Target: a volume per atom of 13.09 Å³ ± 0.04 Å³ for Si2GeO6 (C2). Setting varied: biaxial strain in the (001) plane. Method: PBEsol, run in VASP 6.6.1. Runs are possible only at the following settings: -2, -1, 0, +1 and +2 %.

The search starts at -1 %, which gives 12.87 Å³. +1 % is chosen next, because the value is too low and stretching a crystal usually gives it more volume. It gives 13.30 Å³. By a straight line through the last two points, the target lies at about 0.0 %. 0 % is nearest and gives 13.08 Å³. The target 13.09 Å³ is met within the tolerance, and the search ends.